At what strain along [11-20] under uniaxial stress does the maximum zone-centre phonon frequency without LO shift of Mg2IBr3 (P3m1) reach 315.97 cm⁻¹ within 0.50 cm⁻¹? Runs with PBE+D3(BJ) in VASP settle this. Calculations are available only at -1.5, 0, +1.5 and +3 %, so the answer must be chosen from these settings.

Starting at 0 % gives 322.49 cm⁻¹. The value is above the target. As a single point gives no direction, the next run is at +1.5 %, which yields 318.83 cm⁻¹.

From a linear estimate based on the last two runs, the target should lie near +2.7 %. The run at +3 %, the nearest available setting, gives 316.00 cm⁻¹. The target of 315.97 cm⁻¹ is thereby reached within the tolerance, after three runs in total.